# Tuning the uniaxial stress of Sc2Al2InN5 (Immm) by strain along [100] under uniaxial stress

The task is to locate the strain along [100] under uniaxial stress at which Sc2Al2InN5 (Immm) reaches a uniaxial stress of −7.07 GPa, with a tolerance of 1.00 GPa. Calculations were done with PBEsol in VASP. Runs are available only at -3, -1.5, +1.5 and +3 %.

A first calculation at +1.5 % returns 5.83 GPa.

At this stage the value is too high. Given that more stretching needs more tensile stress, −1.5 % is the setting to try. It returns −6.42 GPa.

The result meets the target (−7.07 GPa) within tolerance. Search complete.